# Selection of a crystal from crystals that contain strontium by its Debye temperature

For 14 crystals that contain strontium, the aim is to find one with a Debye temperature of 214 K (tolerance 20 K). The Debye temperature was obtained one candidate at a time, using PET-OMat-S in UPET.

The following table lists the mean atomic mass of the candidates, which is known beforehand.

```
candidate            mean atomic mass (u)
Sr7CaIn2Bi2 (Fmm2)                 108.42
Sr2VSbO6 (Fm-3m)                    44.39
SrPt2O6 (P-31m)                     63.75
Sr3CdFe2O6 (C2/m)                   48.58
RbKSr6 (P-6m2)                      81.29
SrMgO2 (Pnma)                       35.98
SrAlGaS4 (P4/nbm)                   44.65
BaSrPCl (P4/mmm)                    72.84
SrCaZn4P4 (C2/m)                    51.31
SrSi2 (P4_332)                      47.93
Sr3Ru2S7 (C2/m)                     57.45
SrMg2AsP (P3m1)                     48.43
K5Sr2Bi3 (I4/mmm)                   99.77
Sr3HfMn2O9 (P4/mmm)                 46.35
```

Among crystals that contain strontium, Debye temperature mostly falls as mean atomic mass rises according to earlier results. This trend was used to pick the next candidate. The search begins with SrPt2O6. Its Debye temperature comes out as 296 K. The value is too high. A candidate with a higher mean atomic mass, RbKSr6 at 81.29 u, was calculated next and yields 117 K. A linear estimate from the last two results places the target near a mean atomic mass of 71.79 u. The closest remaining candidate is BaSrPCl, at 72.84 u, which gives 245 K. The search is concluded without a match. Based on the results so far and the selection rule used, the sought crystal should have a mean atomic mass between 72.84 u and 81.29 u, but none of the untried candidates falls in that range. The closest result, 245 K, was obtained for BaSrPCl.